The question is this. Which of 13 crystals that contain cobalt has a mean nearest-neighbour distance of 2.329 Å, within 0.010 Å? The mean nearest-neighbour distance is calculated for one candidate at a time, with SevenNet-0 in SevenNet.

For every candidate, the mean atomic mass is already known. The table lists it.

| candidate | structure | mean atomic mass (u) |
|---|---|---|
| Co6Ni5Ru3 | P3m1 | 68 |
| Co2Si | P6_3/mmc | 49 |
| Al4Co2PtRu | Cmmm | 65 |
| BaMnCoAs2 | I-4m2 | 80 |
| Fe2Co3Cu2Pt7 | P4mm | 127 |
| CaCo2Ge2 | I4/mmm | 61 |
| Co3IrSi3Ge | R3 | 66 |
| CoPdSi | Pm | 64 |
| TiCo3Rh3W | P-4m2 | 90 |
| Be2Fe2CoNiSi2 | P-4m2 | 38 |
| CoRh | WC type | 81 |
| HfCo6Ge6 | P6/mmm | 74 |
| Al5Co3Ru2 | P-6m2 | 51 |

For crystals that contain cobalt, earlier results indicate that the mean atomic mass and the mean nearest-neighbour distance tend to rise together. This informs which candidate to try.

The search starts with CaCo2Ge2, which gives 2.492 Å. The result lies above the target. We therefore turn to a crystal with a lower mean atomic mass: Be2Fe2CoNiSi2, at 38 u. Its value is 2.327 Å. With this result the target is met. The search ends here.